For La2MgTiO6 (P2_1/c), the strain along [100] under uniaxial stress giving a band gap of 3.263 eV within 0.007 eV is located by calculations with LDA in CP2K. Prior to these calculations, the structures were relaxed with PBEsol. Runs can be performed at -1.6, -0.8, 0, +0.8 and +1.6 %, and at no other setting.

The search starts at +1.6 %, with a result of 3.223 eV. The first run used the extreme setting at one end of the available range, and its value was already too low. Only settings on one side of it could therefore raise the value, and the next run used 0 %, which gave 3.300 eV. From a straight line through the two latest runs, the target lies at about +0.77 %. The nearest setting available is +0.8 %. It gives 3.262 eV. This is within the tolerance, and the search was stopped after three runs.

The following table summarizes every run described in the text, in the sequence in which it was performed.

\begin{tabular}{lr}
\hline
strain (\%) & band gap (eV) \\
\hline
1.6 & 3.223 \\
0 & 3.300 \\
0.8 & 3.262 \\
\hline
\end{tabular}